For Sc3GaO6 (R3), the biaxial strain in the (11-20) plane is varied until the volume per atom comes to 10.7 Å³, within 0.1 Å³. The calculations use PBEsol in VASP 6.6.1. Calculations are limited to -3, -1.5, 0, +1.5 and +3 %.

The first run, at 0 %, gives 11.1 Å³. The current value is too high. Since stretching a crystal usually gives it more volume, the next run uses -3 %, which gives 10.7 Å³. This matches the target within tolerance. Two runs in total.